Target: a minimum optical phonon frequency of 56.31 cm⁻¹ for ZnCdO2 (P3m1), within 0.40 cm⁻¹. Variable: biaxial strain in the (0001) plane. Method: PBEsol in VASP. The settings at which a run can be performed are -2.4, -1.2, 0, +1.2 and +2.4 %, and no intermediate values are available.

Run 1 is made at 0 %. Result: 62.42 cm⁻¹.
The result exceeds the target, and one run gives no direction. The second run, at +1.2 %, yields 63.25 cm⁻¹.
That step went the wrong way. The next run, at -1.2 %, lies on the other side and gives 61.34 cm⁻¹.
Continuing in the same direction, the next run is at -2.4 %. It gives 56.48 cm⁻¹.
This meets the target of 56.31 cm⁻¹ within the tolerance, and the search is complete after four runs.